This brief looks for the strain along [0001] under uniaxial stress at which LiCl (wurtzite) has a volume per atom of 21.13 Å³, to within 0.01 Å³. The calculations use PBE and are run with Quantum ESPRESSO 7.5. For reference, the available settings are -0.8, 0, +0.8 and +1.6 %, and no others.

The search starts at 0 %, with a result of 20.99 Å³. A value that is too low calls for a change of setting, and stretching a crystal usually gives it more volume. The next choice is +0.8 %, with a result of 21.06 Å³.

A linear estimate from the last two runs puts the target near +1.60 %. The closest setting that can be used is +1.6 %, and it gives 21.13 Å³. The result meets the target within the tolerance, which ends the search after three runs.